For ScTaO4 (P-4m2), we look for the pressure that brings the change in volume per atom to -4.368 %, allowing a tolerance of 0.200 %. Each run is a calculation with PET-OMAD-S+D3(BJ) in UPET 0.3.1. The calculations are limited to a fixed set of settings, namely 2.5, 5, 7.5 and 10 GPa, and no values in between are available.

At 2.5 GPa, the starting point, the result is -1.195 %. With the first run at one end of the range and its value too high, there is only one direction left to search. 5 GPa comes next and yields -2.303 %. If we draw a straight line through the last two points, it meets the target near 9.7 GPa. We take 10 GPa, the closest setting we have, and obtain -4.324 %. This is within the tolerance, and the search is complete after three runs.